For 11 crystals that contain tin, the question is which one reaches a mean nearest-neighbour distance of 1.851 Å within 0.040 Å. One candidate after another is calculated with PBEsol, using VASP.

For all candidates, the mean atomic mass is known already, as listed here.

```
candidate            mean atomic mass (u)
ZnGa2SnO6 (P-6m2)                    42.0
Ni2AuSn3 (P6_3/mmc)                 111.7
SnPb3S4 (Pmm2)                      108.6
SnPb (Pmma)                         163.0
Sn2AsP (P4/mmm)                      85.8
KBaNaSnO4 (P-1)                      47.8
SrTi2SnO6 (P4mm)                     39.8
Sn3P4 (P-43m)                        68.6
SiGeSn2O8 (P-1)                      38.8
Ti2SnPb3O9 (P4mm)                    65.3
Sn2Sb2Te5 (C2/m)                    124.3
```

Guided by earlier results for crystals that contain tin, in which a higher mean atomic mass mostly came with a larger mean nearest-neighbour distance, the search picks its candidates accordingly.

The first candidate is KBaNaSnO4, with a calculated mean nearest-neighbour distance of 2.256 Å. Since the result exceeds the target, the next candidate is SiGeSn2O8, with a lower mean atomic mass of 38.8 u. Its result is 1.858 Å. Since its value falls within the tolerance, this crystal is the one sought.